# Setting the volume per atom of LiBiO3 (R-3c) by adjustment of biaxial strain in the (0001) plane

Calculations with PBE in Quantum ESPRESSO 7.5 are used to find the biaxial strain in the (0001) plane that brings the volume per atom of LiBiO3 (R-3c) to 12.698 Å³ within 0.030 Å³. Only the following settings can be evaluated: -2, -1, 0, +1 and +2 %.

The search begins at −2 %, which gives 12.130 Å³. At this stage the result is too low. It is known that stretching a crystal usually gives it more volume. The search therefore moves to 0 %, where the value is 12.402 Å³. A linear estimate from the last two runs places the target near +2.2 %. The run is therefore made at +2 %, the closest available setting, and gives 12.683 Å³. This is within the tolerance of the target, and the search ends.